Calculations with r2SCAN in VASP 6.6.1, one candidate at a time, look for an ionisation energy of 5.0 eV within 0.1 eV among 11 films with (010) faces. Prior structure relaxation: LDA. Below are the band gaps of all candidates, as calculated earlier.

| candidate | crystal structure | film | band gap (eV) |
|---|---|---|---|
| PdPtSe2S2(010) | P2_1/c | 5.6 Å | 0.306 |
| ZnCd2Hg3Te6(010) | Cm | 13.5 Å | 1.296 |
| Sc2GeTe3Se(010) | Imm2 | 5.7 Å | 0.483 |
| Ta2O5(010) | Cmmm | 6.4 Å | 2.426 |
| MgZn2S3(010) | – | 12 Å, S at the surface | 3.291 |
| Sb4Te3S3(010) | C2/m | 8.1 Å | 0.999 |
| Ge5Te4S(010) | Cm | 8.1 Å | 0.736 |
| V2O5(010) | Pmmn | 5.8 Å | 1.312 |
| GaAlAs2(010) | Cm | 7.9 Å | 1.893 |
| MgZn2TeS2(010) | – | 12 Å, Te at the surface | 1.698 |
| Sc2AlIn3N6(010) | C2/m | 14.3 Å | 0.820 |

Previous results for films with (010) faces mostly pair a larger band gap with a higher ionisation energy, and candidates are chosen accordingly.

Ta2O5(010) first. Its ionisation energy comes out as 5.8 eV.

Above the target, so a smaller band gap is tried next. ZnCd2Hg3Te6(010), at 1.296 eV, gives 5.2 eV.

Linear estimate: band gap of about 0.919 eV. Closest remaining candidate Sb4Te3S3(010) (0.999 eV) gives 5.0 eV.

This crystal is the one looked for, and the search ends here.